Our question: which of 16 crystals of space group P3m1 that contain selenium has a mean nearest-neighbour distance of 2.468 Å, within 0.010 Å? We calculate the mean nearest-neighbour distance for one candidate at a time, with PBE+D3(BJ) in GPAW. Below is the known mean atomic mass of each candidate.

```
candidate	mean atomic mass (u)
PdTeSe	104.3
Mo4Te4Se3S	96.9
Na2Al2Se3S	46.1
PtSn2Te3SeS2	106.5
HfVPtSe6	99.8
Hf3Sn2Te4Se6	117.1
ZrSn2Se5S	84.0
Ga8Te2Se3S3	71.6
Hf2TeSe2S	112.4
Ta2NbMoSe8	98.5
ReTeSe	130.9
Bi8Se3S	161.7
ZrPtSe2S2	84.7
HfReSe2S2	97.8
ZrSnSe4	87.6
AlGa3Se4	69.0
```

For crystals of space group P3m1 that contain selenium, past results show a trend. When the mean atomic mass is higher, the mean nearest-neighbour distance is mostly larger as well. We let this guide the search. We begin with HfVPtSe6. Its calculated mean nearest-neighbour distance is 2.564 Å. Above the target, so the next candidate should have a lower mean atomic mass. ZrSn2Se5S, at 84.0 u, gives 2.679 Å. With ZrSn2Se5S, we got further from the target, not closer. The rule of thumb failed here. Other factors matter besides the mean atomic mass. The search continues. Since the value exceeds the target, the next candidate should have a lower mean atomic mass. This is AlGa3Se4, at 69.0 u, which yields 2.468 Å. We have found the crystal we were looking for. The search is over.